# On the share of Hf replaced by Al required for a given density of states near the Fermi level in HfRu (CsCl type)

This page records a search for the share of Hf replaced by Al that brings the density of states near the Fermi level of HfRu (CsCl type) to 0.48 states/eV per atom (tolerance 0.04 states/eV per atom), using PBEsol as implemented in ABINIT 10.8.3. Results can be obtained at 0, 33.3, 66.7 and 100 %, but not at intermediate or further settings.

The first run, at 0 %, gives 0.26 states/eV per atom. With the first run at the outermost setting and its value too low, only settings on the opposite side are left to consider. The next run, at 33.3 %, gives 0.40 states/eV per atom. According to a straight line through the last two values, the target should be met at roughly 52 %. The run at 66.7 %, the nearest setting available, gives 0.59 states/eV per atom. The results for 33.3 % and 66.7 %, which are neighbours among the available settings, lie on opposite sides of 0.48 states/eV per atom, and neither is within the tolerance. The closest result is that of 33.3 %, namely 0.40 states/eV per atom. Drawing a straight line between the two results, the target is met at about 47 %.

The complete set of runs, in the order in which they were made, is given in the following table.

| share replaced (%) | DOS within 0.4 eV of the Fermi level (states/eV per atom) |
|---|---|
| 0 | 0.26 |
| 33.3 | 0.40 |
| 66.7 | 0.59 |